**Screening films with (100) faces that contain tin for a target surface energy**

This entry records a search among 8 films with (100) faces that contain tin for one with a surface energy of 1.034 J/m², within 0.030 J/m². Candidates are calculated one after another with LDA, using SIESTA.

The mean nearest-neighbour distance of each candidate, known from earlier calculations, is listed below.

| candidate | crystal structure | film | mean nearest-neighbour distance (Å) |
|---|---|---|---|
| SnPbTeSe(100) | P4/nmm | 8.8 Å | 2.91 |
| Ca2SnO4(100) | Pbam | 8.6 Å | 2.12 |
| Ag3Sn(100) | Pmmn | 7.2 Å | 2.89 |
| CuAuSn(100) | I4/mmm | 4.1 Å | 2.58 |
| GeSnO4(100) | Cmmm | 9.8 Å | 1.91 |
| Cu2AuSn3(100) | C2/m | 10.9 Å | 2.61 |
| Sc2Ni2Sn(100) | P4/mbm | 3.5 Å | 2.44 |
| SnO2(100) | I4_1/amd | 4.0 Å | 2.01 |

Earlier results for films with (100) faces that contain tin show that those with a larger mean nearest-neighbour distance mostly have a lower surface energy, which guides the choice of candidate.

1. Cu2AuSn3(100) is tried first and gives 1.099 J/m².
2. As the result is too high, the search moves to a larger mean nearest-neighbour distance, choosing Ag3Sn(100) (2.89 Å). This gives 1.048 J/m².

That matches the target of 1.034 J/m², and the search stops after two runs.